This brief seeks the biaxial strain in the (001) plane that brings the volume per atom of CdO (rock salt) to 13.272 Å³ within 0.020 Å³, using HSE06 in the unnamed code. The available settings are limited to -2, -1, 0, +1 and +2 %.

First run: 13.026 Å³ at 0 %.

+1 % is chosen next because the value is too low and stretching a crystal usually gives it more volume. It gives 13.148 Å³.

From the last two runs, a linear estimate places the target at roughly +2.0 %. The run at +2 %, the nearest setting, yields 13.277 Å³.

That meets the target of 13.272 Å³ within the tolerance, and the search stops after three runs.